From a set of 11 crystals that contain zirconium, a crystal with an effective electron mass of 0.60 mₑ, within 0.03 mₑ, is to be found by successive TASK calculations with GPAW. The crystal structures were not relaxed in these calculations but taken from a prior relaxation with r2SCAN.

Below, the candidates are given with the band gap known from earlier calculations.

| candidate | structure | band gap (eV) |
|---|---|---|
| Ba2ZrTiO6 | Fm-3m | 3.248 |
| ZrRuTe | half-Heusler | 1.726 |
| ZrSiGe2O8 | Pm | 2.763 |
| Zr3HfO8 | P-42m | 5.325 |
| ZrSiO4 | P2_1/c | 3.767 |
| Zr3HfSe8 | P-43m | 1.422 |
| ZrGeO4 | P4/nbm | 4.789 |
| ZrSi2Ge4SnO16 | Cm | 3.650 |
| ZrSO | half-Heusler | 1.979 |
| Zr3HfS8 | P-43m | 1.869 |
| SrZrO3 | cubic perovskite | 4.629 |

In previous results for crystals that contain zirconium, the band gap and the effective electron mass tend to rise together, so a larger band gap is taken to indicate a larger effective electron mass when candidates are selected. A value of 0.41 mₑ is obtained for ZrRuTe, the first candidate. As the result is too low, ZrSiGe2O8 is calculated next, its band gap of 2.763 eV being larger. It yields 0.64 mₑ. A smaller band gap is sought next because the value is too high, and ZrSO, with a band gap of 1.979 eV, gives 0.60 mₑ. ZrSO meets the target of 0.60 mₑ with 0.60 mₑ, after three runs.